Question: at which pressure does the Drude plasma energy of Mo (bcc) reach 8.83 eV, within 0.03 eV? Calculations with PBEsol in the unnamed code are used to answer it. Runs are available only at 0, 5, 10 and 15 GPa.

Run 1 was made at 10 GPa and gave 9.21 eV.
Too high. With only one point the direction is unclear, so 0 GPa was tried next, giving 8.84 eV.
Since this is within tolerance, the search ends after two runs.